At what pressure is the density of NaCl (rock salt) equal to 2.42 g/cm³, within 0.03 g/cm³? AM05 calculations in ABINIT give the answer. The search is limited to 0, 2, 4, 6 and 8 GPa, as runs at other settings are not possible.

The search starts at 0 GPa, with a result of 2.11 g/cm³. The current value is too low. It is known that pressure raises the density. This points to 2 GPa, and the run there gives 2.27 g/cm³.

The last two results, joined by a straight line, hit the target at about 3.9 GPa. A run at 4 GPa, the nearest setting, gives 2.40 g/cm³. 4 GPa gives 2.40 g/cm³. That meets the target, after three runs.